Finding a crystal with a set change in volume per atom among sulfur-doped crystals

Runs with MACE-MPA-0 in MACE 0.3.16 are used to find a crystal with a change in volume per atom of 4.8 %, within 0.3 %. There are 13 sulfur-doped crystals to choose from, and they are calculated one at a time.

The following table gives the distance to the site's neighbours of each candidate. The values come from earlier calculations.

```json
[
  {"candidate": "Al2PN", "crystal structure": "P3m1", "defect": "S-doped, cell of 36 atoms", "mean distance to neighbours (Å)": 2.4147},
  {"candidate": "AlIn4As2P3", "crystal structure": "R3m", "defect": "S-doped, cell of 30 atoms", "mean distance to neighbours (Å)": 2.6702},
  {"candidate": "B2SbAs", "crystal structure": "R3m", "defect": "S-doped, cell of 64 atoms", "mean distance to neighbours (Å)": 2.1817},
  {"candidate": "AlP", "crystal structure": "zinc blende", "defect": "S-doped, cell of 32 atoms", "mean distance to neighbours (Å)": 2.4610},
  {"candidate": "Ca2SiO4", "crystal structure": "I4/mmm", "defect": "S-doped, cell of 35 atoms", "mean distance to neighbours (Å)": 2.1986},
  {"candidate": "Si5GeN8", "crystal structure": "R-3m", "defect": "S-doped, cell of 28 atoms", "mean distance to neighbours (Å)": 2.1345},
  {"candidate": "Zr3O", "crystal structure": "P6_322", "defect": "S-doped, cell of 24 atoms", "mean distance to neighbours (Å)": 2.4516},
  {"candidate": "PbSe", "crystal structure": "rock salt", "defect": "S-doped, cell of 32 atoms", "mean distance to neighbours (Å)": 3.0561},
  {"candidate": "NbN", "crystal structure": "NiAs type", "defect": "S-doped, cell of 36 atoms", "mean distance to neighbours (Å)": 2.3479},
  {"candidate": "ZrCoSb", "crystal structure": "half-Heusler", "defect": "S-doped, cell of 24 atoms", "mean distance to neighbours (Å)": 2.6036},
  {"candidate": "Na4AsBr", "crystal structure": "I4/mmm", "defect": "S-doped, cell of 24 atoms", "mean distance to neighbours (Å)": 2.8815},
  {"candidate": "Sc5In2N7", "crystal structure": "C2/m", "defect": "S-doped, cell of 28 atoms", "mean distance to neighbours (Å)": 2.4538},
  {"candidate": "Sc5InN6", "crystal structure": "Cmmm", "defect": "S-doped, cell of 24 atoms", "mean distance to neighbours (Å)": 2.4420}
]
```

For sulfur-doped crystals, earlier results link distance to the site's neighbours and change in volume per atom. A higher value of one mostly comes with a lower value of the other. The choice of candidates follows this. The first run is for S-doped Zr3O. It gives 3.1 %. The value is below the target. The next candidate should have a smaller distance to the site's neighbours. S-doped NbN has 2.3479 Å, and it gives 2.2 %. The result for S-doped NbN moved away from the target, against the rule of thumb. So the distance to the site's neighbours is not all that counts. The search goes on. We are below the target, and a crystal with a smaller distance to the site's neighbours comes next: S-doped Si5GeN8, at 2.1345 Å. Its result is 4.9 %. The result matches the target of 4.8 % within the tolerance. The search ends with this crystal.